Searching crystals of three elements for a target density

Which of 10 crystals of three elements has a density of 10.02 g/cm³, within 0.20 g/cm³? The density is calculated for one candidate at a time. The calculations use MACE-MPA-0 in MACE.

Each candidate comes with a known mean atomic mass. The values are listed here.

```
candidate     structure  mean atomic mass (u)
B4PN3             P-43m                    15
MnPtAs     half-Heusler                   108
SrCa3F8           Pm-3m                    30
LaCo3Ni2           Cmmm                    72
YFeO3          P6_3/mmc                    39
Hf2Ni3Si4          Cmce                    72
Zr2TiSe6           Immm                    78
ZrVSe4               Pc                    76
Nb6GaSn            Pm-3                    93
CsS2O6            Fd-3m                    33
```

The choice is guided by earlier results. In crystals of three elements, the mean atomic mass and the density mostly rise together. A higher mean atomic mass points to a higher density.

Start with Hf2Ni3Si4. The calculation gives 8.81 g/cm³. This lies below the target. A higher mean atomic mass should help. Nb6GaSn is taken next, with a mean atomic mass of 93 u. The result is 8.47 g/cm³. This step went the wrong way. Nb6GaSn was chosen for its mean atomic mass, but the result moved away. The mean atomic mass alone does not decide. The search continues. Since the result falls short of the target, MnPtAs follows, with a higher mean atomic mass of 108 u, and yields 9.93 g/cm³. The search ends here. This crystal is the one sought.